The question is at which biaxial strain in the (0001) plane the volume per atom of Co3NiGe4 (R3) reaches 12.066 Å³, within 0.020 Å³. I approached it with PBEsol calculations in VASP 6.6.1. Calculations can only be run at the following settings: -1.6, -0.8, 0, +0.8 and +1.6 %.

At -0.8 %, the calculation gives 11.941 Å³. At this point the result is too low. It is known that stretching a crystal usually gives it more volume, so the search moves to 0 %. This gives 12.056 Å³. That is close enough to the target of 12.066 Å³, and the search concludes after two runs.